### Which of the crystals that contain gallium has the wanted band gap

We search 12 crystals that contain gallium for one with a band gap of 1.61 eV, within 0.04 eV. One candidate at a time is calculated with r2SCAN+D3(BJ) in GPAW.

The following table gives the volume per atom of the candidates, taken from earlier calculations.

| candidate | volume per atom (Å³) |
|---|---|
| Ga8TeSe6S (Cm) | 24.8 |
| Ga3AlAs4 (P3m1) | 22.6 |
| Al6Ga2Te3Se5 (Pm) | 27.2 |
| GaInSbP (P3m1) | 26.8 |
| Ga2HgSe4 (I-4) | 25.7 |
| GaCuI4 (P2/m) | 31.2 |
| Ga2In2SeS3 (Cm) | 24.7 |
| AlGa3As3P (R3m) | 22.0 |
| AlGa2In5Te3Se5 (Pm) | 30.0 |
| GaInS2 (P3m1) | 23.8 |
| GaInS2 (R3m) | 23.7 |
| Ga2HgTe4 (I-4) | 31.8 |

Earlier results for crystals that contain gallium show that those with a larger volume per atom mostly have a smaller band gap. This rule guides the choice of the next candidate.

The first calculation is for GaInS2 (R3m) and gives 1.48 eV.

To raise the result, we choose a smaller volume per atom. The candidate Ga3AlAs4 (22.6 Å³) gives 1.18 eV.

Here the rule of thumb fails. The result for Ga3AlAs4 moved away from the target, so the volume per atom is not the whole story. We keep searching. To raise the result, we choose a smaller volume per atom. The candidate AlGa3As3P (22.0 Å³) gives 1.62 eV.

The target is met by AlGa3As3P, with 1.62 eV.